A crystal with a minimum optical phonon frequency of 64.87 cm⁻¹, within a tolerance of 5.00 cm⁻¹, is sought among 12 crystals that contain copper. Calculations are performed one crystal at a time, with PET-OMat-S in UPET. For each candidate, the bulk modulus has been obtained in earlier calculations. These values are listed here.

| candidate | bulk modulus (GPa) |
|---|---|
| Cd3Cu3SeS5 (Cm) | 61.44 |
| Fe3CoCuPd (Amm2) | 145.30 |
| InCuAg4Sn2 (Pm) | 62.16 |
| Co4NiCu5 (Cm) | 167.22 |
| Li2NiCuO4 (I-4m2) | 120.93 |
| Cu7Pd (Fm-3m) | 141.35 |
| Zr3HfCu2 (P2/m) | 104.65 |
| In4CuAuSn4 (C2) | 47.90 |
| CuO (P4_2/mmc) | 149.52 |
| Al2CoCu (Pmc2_1) | 131.48 |
| CoCuRu2 (P-6m2) | 211.52 |
| Al2Co3Cu3 (Amm2) | 151.08 |

The choice of candidates is guided by earlier results for crystals that contain copper, in which a higher bulk modulus mostly goes with a higher minimum optical phonon frequency.

1. InCuAg4Sn2 was calculated first and yielded 34.42 cm⁻¹.
2. Being below the target, the result points to a higher bulk modulus. For Li2NiCuO4 (bulk modulus 120.93 GPa), the calculation gave 163.33 cm⁻¹.
3. To bring the value down, the search moved to a lower bulk modulus: Zr3HfCu2, with 104.65 GPa, gave 63.47 cm⁻¹.

With this result inside the tolerance, the search among the crystals was concluded after three runs.